Our target is a density of 4.17 g/cm³ for Ti3AlC2 (P6_3/mmc), within 0.01 g/cm³. We vary the biaxial strain in the (0001) plane and calculate each setting with PET-OMat-S in UPET. We treat the settings as a discrete list: -1.5, -0.75, 0, +0.75 and +1.5 %. A run at any value outside this list is not possible.

Our first setting is 0 %. It gives 4.22 g/cm³.

The value so far is too high. Since stretching a crystal usually lowers its density, we move to +0.75 %, which gives 4.17 g/cm³. This result meets the target within the tolerance, and the search ends.